Runs with PBE in VASP determine the strain along [110] under uniaxial stress at which InCuIr4O8 (F-43m) has a volume per atom of 12.647 Å³, within 0.005 Å³. Only the settings -1.2, 0, +1.2 and +2.4 % are available for this search.

The search begins at +1.2 %, which yields 12.623 Å³.
The current value is too low. It is known that stretching a crystal usually gives it more volume. This points the search to +2.4 %, and the run there gives 12.650 Å³.
This meets the target of 12.647 Å³ within the tolerance, so no further run follows.
An interpolation between the runs puts the exact value of 12.647 Å³ near +2.27 %.